## Searching films that contain platinum for a chosen density of states near the Fermi level

This search goes through 13 films that contain platinum to find one with a density of states near the Fermi level of 0.40 states/eV per atom, within 0.04 states/eV per atom. Candidates are calculated one by one with PBEsol, using VASP 6.6.1.

Each candidate's mean nearest-neighbour distance is known from earlier calculations. The values are:

```
candidate	crystal structure	film	mean nearest-neighbour distance (Å)
Ni2PtSi3(001)	–	8 Å, Pt at the surface	2.2872
AuPdPt3(100)	–	8 Å, Au at the surface	2.6934
Fe2CoPt(001)	Cmcm	4.1 Å	2.4039
PdPtSi(100)	I-4m2	10.1 Å	2.4143
AuPt(10-10)	R-3m	4.1 Å	2.6880
PtSn(10-10)	NiAs type	3.6 Å	2.6421
AlPt3(101)	I4/mcm	4.5 Å	2.6204
VPt3(111)	Cu3Au type	6.7 Å	2.6713
PdPtAs4(001)	P2_1/c	9.0 Å	2.4372
Ni2Ag3Pt3(111)	–	9 Å, Pt at the surface	2.6571
YZrPt2(010)	Amm2	5.3 Å	2.7344
Co2NiPt3(100)	C2/m	13.1 Å	2.5551
NbPt2(110)	Immm	9.1 Å	2.6642
```

For films that contain platinum, earlier results give a useful rule: when the mean nearest-neighbour distance is larger, the density of states near the Fermi level is mostly higher too. The choice below follows this rule.

We start with PdPtSi(100), which gives 0.34 states/eV per atom. This is too low, so the next candidate should have a larger mean nearest-neighbour distance. We take Co2NiPt3(100), whose mean nearest-neighbour distance is 2.5551 Å. It gives 1.25 states/eV per atom. From the last two results, a straight line points to a mean nearest-neighbour distance near 2.4236 Å. PdPtAs4(001) is nearest among those left, with 2.4372 Å, and gives 0.42 states/eV per atom. The result lies within the tolerance around the target, which makes this crystal the answer to the search.